mBJ calculations in VASP are run on 10 crystals that contain silicon, one at a time, until one shows a band gap of 1.79 eV within 0.10 eV. All structures were taken from an earlier relaxation with r2SCAN. The following table gives the mean atomic mass, already known, for each candidate.

| candidate | mean atomic mass (u) |
|---|---|
| Si2Ge3SnN8 (Pm) | 36.06 |
| CdAgAuSiS4 (I-4) | 71.70 |
| Mg2SiSnO6 (Cm) | 29.14 |
| LuYSi2O7 (C2/m) | 39.28 |
| CaAu2SiS4 (I222) | 73.79 |
| Ba3SiO (Pm-3m) | 91.21 |
| LiCdAgSiS4 (I-4) | 47.94 |
| ZrSi2GeO8 (P-1) | 29.00 |
| HfTi2SiO8 (Pmmm) | 35.86 |
| CdCuAgSiS4 (I-4) | 55.02 |

Earlier results for crystals that contain silicon show that those with a higher mean atomic mass mostly have a smaller band gap. This guides the choice.

The first calculation, for ZrSi2GeO8, gives a band gap of 4.16 eV. The result lies above the target. A crystal with a higher mean atomic mass comes next, CdCuAgSiS4 (55.02 u), and gives 1.71 eV. With this result, the crystal fits the target of 1.79 eV, and no further candidates are needed. The search took two runs.